Selecting from crystals that contain lutetium by their band gaps

The task is to find, among 12 crystals that contain lutetium, one whose band gap is 3.677 eV within 0.200 eV. Candidates are calculated one by one with PBE, using VASP. Earlier calculations give the mean nearest-neighbour distance of each candidate, as listed in the following table.

<table>
<tr><th>candidate</th><th>structure</th><th>mean nearest-neighbour distance (Å)</th></tr>
<tr><td>LuNbPb2O6</td><td>P4/mmm</td><td>2.199</td></tr>
<tr><td>Lu2InNi2</td><td>P4/mbm</td><td>2.707</td></tr>
<tr><td>Lu2Sc2AsP3</td><td>I4/mmm</td><td>2.722</td></tr>
<tr><td>LuScAl2O6</td><td>R32</td><td>1.939</td></tr>
<tr><td>LuYO3</td><td>R-3c</td><td>2.172</td></tr>
<tr><td>Lu2Y2S5O</td><td>C2</td><td>2.487</td></tr>
<tr><td>LuTaO4</td><td>C2/m</td><td>1.976</td></tr>
<tr><td>LuCrFeO4</td><td>R3m</td><td>2.016</td></tr>
<tr><td>LuAl2BiO6</td><td>R3</td><td>1.986</td></tr>
<tr><td>LuAl2BiO6</td><td>P4/mmm</td><td>2.019</td></tr>
<tr><td>LuPb2</td><td>I4/mmm</td><td>3.315</td></tr>
<tr><td>CsLuTeSe</td><td>Pmm2</td><td>2.965</td></tr>
</table>

In the search that follows, one guide is the trend seen earlier for crystals that contain lutetium: where the mean nearest-neighbour distance is larger, the band gap is mostly smaller.

For Lu2InNi2, the first candidate, the calculation gives 0.000 eV. With the last value too low, LuScAl2O6 is taken next, as its mean nearest-neighbour distance (1.939 Å) is smaller. The calculation yields 4.036 eV. Drawing a straight line through the last two points, one expects the target at a mean nearest-neighbour distance of roughly 2.007 Å. The nearest remaining crystal is LuCrFeO4, with 2.016 Å, which yields 0.000 eV. This is too low, so a crystal with a smaller mean nearest-neighbour distance comes next: LuTaO4, with 1.976 Å. It gives 3.760 eV. This crystal is the one sought, and the search ends after four runs.